Among 14 crystals of space group Cm, we looked for a minimum direct gap of 1.347 eV to within 0.100 eV, calculating one candidate at a time with PBEsol in VASP 6.6.1. Each candidate's mean nearest-neighbour distance had been calculated earlier. These values are given below.

| candidate | mean nearest-neighbour distance (Å) |
|---|---|
| Si7Sn | 2.38 |
| Ga3InAs2P2 | 2.40 |
| Al2GaInSb4 | 2.67 |
| Al6SbAs5 | 2.47 |
| ScGa5N6 | 1.95 |
| Ga6AsP5 | 2.36 |
| Al4Ga3InN8 | 1.91 |
| Zn3Cd4Te6Se | 2.64 |
| ZrHfSi2O8 | 1.78 |
| LaScTa2O8 | 1.98 |
| ScBiO3 | 2.12 |
| YSc2In2N5 | 2.26 |
| Mg3HgO4 | 2.00 |
| Zn3HgTe4 | 2.65 |

Among crystals of space group Cm, a larger mean nearest-neighbour distance had mostly gone with a smaller minimum direct gap in earlier results, and we chose candidates accordingly.

We started with Al4Ga3InN8, which gave 2.060 eV. The value was above the target. We moved to a larger mean nearest-neighbour distance and took ScBiO3 (2.12 Å), which gave 2.405 eV. For ScBiO3, the value moved away from the target, which showed that the mean nearest-neighbour distance was not the only factor. We carried on with the search. Since the result was too high, we chose Ga6AsP5, with a larger mean nearest-neighbour distance (2.36 Å). Its result was 1.394 eV. It was within the tolerance, so this crystal was the one sought and the search stopped.